The volume per atom of Si2N2O (Cmc2_1) is to reach 11.73 Å³ within 0.03 Å³. The biaxial strain in the (001) plane needed is found by calculations with PET-MAD-S 1.6 in UPET. Runs are possible only at -2.4, -1.6, -0.8 and 0 %.

First run at 0 % gives 11.90 Å³.

As stretching a crystal usually gives it more volume, a value that is too high points to -1.6 %. That run gives 11.56 Å³.

A straight line through the last two results points to about -0.80 %. The nearest setting, -0.8 %, gives 11.73 Å³.

The search is complete after three runs, as this result lies within tolerance.